The target is an elastic constant C44 of 22.1 GPa, within 3.0 GPa, among 9 crystals of space group R-3m. Each candidate is calculated in turn with MACE-MPA-0, using MACE 0.3.16. Below, the volume per atom of each candidate is given as found in earlier calculations.

```
candidate   volume per atom (Å³)
YSb5O12                   14.186
Fe2Ni2Pt                  12.718
TaNb3C4                   11.369
Fe2Co4SiPb                12.714
Fe3Pd2                    13.776
Si3C                      15.006
TaCrN2                     9.548
Mg2ZnAu3                  18.745
Zn2Al3InO8                10.655
```

Earlier results for crystals of space group R-3m show that those with a larger volume per atom mostly have a lower elastic constant C44. This guides the choice among the candidates.

The first candidate is Zn2Al3InO8, with an elastic constant C44 of 71.9 GPa. Too high a value calls for a larger volume per atom. The candidate Fe2Ni2Pt, with 12.718 Å³, is calculated next and gives 62.4 GPa. Since the result exceeds the target, YSb5O12 follows, its volume per atom being larger at 14.186 Å³. The result is 37.4 GPa. From a linear estimate the target lies near a volume per atom of 15.084 Å³. Among the candidates left, Si3C at 15.006 Å³ is closest. It returns 21.9 GPa. Here the crystal that was looked for is found, and no further candidates are needed.